Log: screening crystals that contain silver by minimum direct gap

Goal: among 11 crystals that contain silver, one with a minimum direct gap of 1.93 eV, within 0.06 eV. I run rSCAN in GPAW on the candidates one after the other. The structures are not relaxed at this level. I took them from a PBE relaxation done beforehand.

Known beforehand for all candidates: the mean atomic mass, as follows.

```
candidate	structure	mean atomic mass (u)
GaAgAsCl	I2_12_12_1	71.99
TaNbAg2O6	R-3	58.56
CuAg2Br2Cl	P3m1	79.09
CuAg2TeS3I	Cm	78.75
AlAgTeSe	Cc	85.36
AgBS2	I-42d	45.70
LiAgF2	Pmn2_1	38.20
ScAgF4	R-3m	38.14
GaAgO2	P6_3/mmc	52.40
AgGaS2	I-42d	60.43
AgGaS2	R3m	60.43
```

From what I have seen before for crystals that contain silver, the minimum direct gap tends to fall as the mean atomic mass rises. I pick candidates on that basis.

I started with CuAg2TeS3I and got 1.00 eV. That is too low, so next is a crystal with a lower mean atomic mass: TaNbAg2O6, at 58.56 u. It gives 1.91 eV. That matches 1.93 eV within tolerance, so I have my crystal.